For GaCuO2 (R-3m), which pressure gives a maximum zone-centre phonon frequency without LO shift of 710 cm⁻¹, within 3 cm⁻¹? Each run is a PBEsol calculation in VASP. Runs can be made only at 0, 2.5, 5 and 10 GPa. Settings in between cannot be run.

At 0 GPa, the first run gives 705 cm⁻¹. A value that is too low at an end setting leaves one direction open. The search takes that direction. 2.5 GPa gives 718 cm⁻¹. No setting meets the tolerance. 0 GPa and 2.5 GPa are neighbouring settings. The target 710 cm⁻¹ lies between their results, but neither result is close enough. The closer one is 0 GPa, with 705 cm⁻¹. A straight line between the two results reaches the target at about 1.0 GPa.